# Finding the share of O replaced by S at which BeO (P4_2/mnm) has the desired volume per atom

For BeO (P4_2/mnm), the share of O replaced by S is sought at which the volume per atom equals 7.371 Å³ to within 0.400 Å³. The calculations use PBEsol in Quantum ESPRESSO 7.5. Only the settings 0, 25, 87.5 and 100 % are available for runs.

The initial run at 25 % gives a value of 8.912 Å³. Too high. With one run only, the direction is unclear, and a second run at 100 % is made. It yields 14.816 Å³. Drawing a straight line through the last two results places the target at about 5 %. The run is made at 0 %, the nearest setting, and gives 7.149 Å³. This is within the tolerance, and the search ends here.